Crystals that contain chlorine screened by shear modulus

The question was which of 12 crystals that contain chlorine had a shear modulus of 33 GPa, within 1 GPa. It was answered by PET-MAD-S 1.6+D3(BJ) calculations in UPET 0.3.1, one candidate after another.

The table below lists the volume per atom of the candidates, taken from earlier calculations.

| candidate | volume per atom (Å³) |
|---|---|
| AgBiPCl (R3m) | 23.12 |
| HfTiN2Cl2 (P2_1/m) | 18.05 |
| Ti2Br3Cl5 (P1) | 26.78 |
| La2Br5Cl (Pm) | 30.03 |
| ZrHfBr4Cl4 (P2) | 29.95 |
| Zr2TiSnN4Cl4 (Fmm2) | 19.24 |
| CaCl2 (CdI2 type) | 27.64 |
| MgZnCl4 (P2/m) | 21.35 |
| La2SeCl2F2 (R-3m) | 22.22 |
| Cs2Pb2Br5Cl (I4/mmm) | 40.24 |
| Zn2NCl (P3m1) | 16.14 |
| Ag4I3Cl (Pm-3m) | 26.70 |

Candidates were chosen using a trend seen in earlier results for crystals that contain chlorine, where a larger volume per atom mostly came with a lower shear modulus.

The first candidate was AgBiPCl, with a shear modulus of 8 GPa. This was too low, so a crystal with a smaller volume per atom came next: Zn2NCl, with a volume per atom of 16.14 Å³. It gave 32 GPa. This crystal satisfied the target within the tolerance, and no further candidates were checked.